## Reaching a target transverse strain in SiSn2Pb (R3m) by adjusting the strain along [0001] under uniaxial stress

This section asks what strain along [0001] under uniaxial stress brings the transverse strain of SiSn2Pb (R3m) to -0.60 %. A tolerance of 0.06 % applies, and the calculations use MACE-MPA-0 in MACE. Runs can be carried out at -2, -1, +1 and +2 %, and at no other setting.

At -1 %, the first calculation gives 0.32 %. The value so far is too high. It is known that a crystal that is stretched in one direction usually shrinks across it. The next run therefore uses +2 %, which gives -0.58 %. This lies within the tolerance of the target, and the search ends.